**Fe (bcc): determination of the thickness of a film with (001) faces that yields a specified surface energy**

The aim is to find the thickness of a film with (001) faces at which the surface energy of Fe (bcc) reaches 3.222 J/m², within 0.005 J/m². This is determined by calculations with PBE in GPAW 26.7.0 with local orbitals. Only the settings 4.2, 9.9, 15.6 and 21.2 Å can be used for the runs.

The first run, at 9.9 Å, gave 3.153 J/m². Being below the target, this value calls for a second run to show which way to go. At 21.2 Å, 3.118 J/m² was obtained. Since the result departed further from the target, the search was continued on the other side at 4.2 Å, where 3.221 J/m² was obtained. This is within the tolerance of the target, and the search was ended after three runs.